# Adjusting the strain along [11-20] under uniaxial stress to give Os (hcp) a chosen transverse strain

The question here is at which strain along [11-20] under uniaxial stress the transverse strain of Os (hcp) reaches -0.485 %, within 0.050 %. Calculations with LDA in Quantum ESPRESSO answer it. One thing to be aware of is that the setting cannot be varied freely. Runs are possible at -2, -1, +1 and +2 % and at no other values.

A first run at -2 % gives 0.465 %. The current result is too high, and a crystal that is stretched in one direction usually shrinks across it. Putting those two together, the next setting to try was +1 %. It gave -0.232 %. A linear estimate from the last two runs suggests +2.1 %. I ran the nearest available setting, +2 %, and got -0.460 %. This is close enough to the target of -0.485 %, and the search ends after three runs.